Here we search for the pressure that brings the lattice parameter a of GaCuCl4 (Cmmm) to 7.6842 Å within 0.0100 Å, using PBEsol in Quantum ESPRESSO. We can only run the calculation at the following settings: 0, 2, 4, 6 and 8 GPa.

We start at 0 GPa and obtain 7.8519 Å. The value so far is too high. Since pressure usually shortens the lattice parameters, the next run uses 2 GPa, which gives 7.7874 Å. A straight line through the last two runs reaches the target at about 5.2 GPa. The nearest setting available is 6 GPa, and it gives 7.6883 Å. This is close enough to 7.6842 Å, so the search is complete after three runs.

Here are the runs from this section once more, in the order in which they were done.

```
pressure (GPa),a (Å)
0,7.8519
2,7.7874
6,7.6883
```